**Search over biaxial strain in the (11-20) plane for a set density of NiPdSi (P-62m)**

The question is which biaxial strain in the (11-20) plane brings the density of NiPdSi (P-62m) to 8.246 g/cm³, within 0.010 g/cm³. Calculations with PBE in VASP answer it. The available settings are -1, 0, +1 and +2 %. No others can be run.

Run one is at 0 %. It gives 8.374 g/cm³. So far the result is too high. Since stretching a crystal usually lowers its density, the next setting is +2 %. It gave 8.241 g/cm³. This is close enough to 8.246 g/cm³. The search is complete.